This search looks for the pressure that gives Zn2GeSnO6 (R3) a change in volume per atom of -5.774 %, to within 0.300 %. Each run is a rigid-ion Morse calculation in LAMMPS 22 Jul 2025. The possible settings are 4, 8, 12 and 16 GPa. Values between them were not calculated.

A first calculation at 4 GPa yields -2.258 %. A result that is too high at an extreme setting leaves settings on one side only. The search therefore continued with 8 GPa. This run gave -4.196 %. A linear estimate from the last two runs puts the target near 11.3 GPa. The closest setting is 12 GPa, which gives -5.901 %. The result lies within the tolerance. No further runs were needed.

The following table summarizes the runs. Their order is the order in which they were made.

```
pressure (GPa),change in volume (%)
4,-2.258
8,-4.196
12,-5.901
```